The task: find the strain along [010] under uniaxial stress at which the density of ZrHfTi2NbN5 (Imm2) comes to 8.29 g/cm³, within 0.01 g/cm³. The runs use PET-OMAD-S in UPET. Each run must use one of the listed settings. These are -1, 0, +1 and +2 %.

The search begins at 0 %, with a result of 8.34 g/cm³.

Here the result is too high. It is known that stretching a crystal usually lowers its density. Following this, we try +1 %. It yields 8.29 g/cm³. This is within the tolerance. The search ends.